# Finding the biaxial strain in the (001) plane that gives ZnCu2SiTe4 (I-42m) a chosen band gap

For ZnCu2SiTe4 (I-42m), the band gap depends on the biaxial strain in the (001) plane. We look for the setting that gives 5.64 eV, within 0.01 eV, using M06-HF in VASP. The atomic positions and cell shapes had already been relaxed with HSE06. The present calculations start from those structures. The choice is restricted. Runs are possible at 0, +0.8, +1.6 and +2.4 %, and not at values in between.

Our first run is at +1.6 %. It yields 5.71 eV. That is too high. One run does not show which way to go, so a second run follows at +0.8 %. It gives 5.77 eV. Following the straight line through the last two runs leads to about +2.53 %. So the next run is at +2.4 %, which yields 5.64 eV. That is close enough to 5.64 eV, and we can stop here.